## Which of the crystals that contain barium has the wanted maximum zone-centre phonon frequency without LO shift

Goal: a maximum zone-centre phonon frequency without LO shift of 1186.8 cm⁻¹, within 30.0 cm⁻¹, among 9 crystals that contain barium. The maximum zone-centre phonon frequency without LO shift comes from PBEsol calculations in Quantum ESPRESSO 7.5, one candidate at a time. Earlier calculations already give the mean nearest-neighbour distance for every candidate. These values are collected in the following table.

| candidate | structure | mean nearest-neighbour distance (Å) |
|---|---|---|
| BaTaSbO6 | P312 | 2.08 |
| BaSrTiSnO6 | Pmm2 | 2.11 |
| BaO | rock salt | 2.76 |
| BaAlSi | P-6m2 | 2.83 |
| BaH2 | P6_3/mmc | 2.66 |
| Ba2IClF2 | P4mm | 2.88 |
| Ba2Si | Pnma | 3.27 |
| BaTiSO2 | P4/mmm | 2.28 |
| Ba2BeN2 | I4/mmm | 2.00 |

Earlier results for crystals that contain barium show that those with a larger mean nearest-neighbour distance mostly have a lower maximum zone-centre phonon frequency without LO shift. This guides the choice of the next candidate.

1. First candidate: BaTaSbO6, with a maximum zone-centre phonon frequency without LO shift of 719.2 cm⁻¹.
2. Below target. The next choice is Ba2BeN2, with a smaller mean nearest-neighbour distance of 2.00 Å, giving 1180.8 cm⁻¹.

That matches the target of 1186.8 cm⁻¹, and the search stops after two runs.